To find the biaxial strain in the (001) plane at which YIn2N3 (Immm) has a volume per atom of 13.936 Å³ within 0.020 Å³, runs at several settings are calculated with PET-OMat-S in UPET. Calculations are available only at -0.8, 0, +0.8 and +1.6 %.

The search begins at 0 %, which gives 13.625 Å³. So far the value is too low. It is known that stretching a crystal usually gives it more volume, and this points to +0.8 % as the next setting. The calculation there gives 13.784 Å³.

Drawing a straight line through the last two results puts the target near +1.56 %. The run is made at +1.6 %, the nearest available setting, and gives 13.948 Å³. The result is within the tolerance, and with that the search is complete after three runs.